Question: which of 10 crystals of space group P1 has a band gap of 4.87 eV, within 0.20 eV? Band gap was calculated one candidate at a time with SCAN in GPAW 26.7.0. The structures had been relaxed with r2SCAN beforehand.

The table lists the candidates and their mean atomic mass, which is known in advance.

| candidate | mean atomic mass (u) |
|---|---|
| Al5In3As4P4 | 56.43 |
| Si3Ge2Sn3 | 73.21 |
| AlGaIn2S6 | 51.87 |
| Si3GeN4O2 | 24.49 |
| Ga3In3As5P | 79.93 |
| ScAl6Ga4InN12 | 32.03 |
| SiGe3N4O2 | 33.40 |
| TaNbP2 | 83.95 |
| Ge2SnS2O4 | 43.57 |
| SiGeO4 | 27.45 |

The choice is guided by earlier results for crystals of space group P1, where a higher mean atomic mass mostly came with a smaller band gap.

The calculated band gap of Si3Ge2Sn3, the first candidate, is 0.00 eV. That is below target. Next is Si3GeN4O2, with a lower mean atomic mass of 24.49 u. Result: 4.85 eV. That is close enough to 4.87 eV to be within the tolerance, so this crystal is the one sought.